Targeting a specified volume per atom in RbKCa2F6 (Fm-3m) through control of strain along [001] under uniaxial stress

At what strain along [001] under uniaxial stress does RbKCa2F6 (Fm-3m) attain a volume per atom of 18.45 Å³, to within 0.02 Å³? Calculations with PBE in GPAW are used to answer this. Calculations are available only at the following settings: 0, +1, +2 and +3 %.

At 0 %, the initial calculation yields 18.20 Å³. The result up to this point is too low. Given that stretching a crystal usually gives it more volume, the setting +1 % is examined next. It gives 18.31 Å³. A straight line through the last two results reaches the target at about +2.3 %. The nearest available setting, +2 %, gives 18.44 Å³. This is within the tolerance around the target, and no further runs are needed. The search required three runs in total.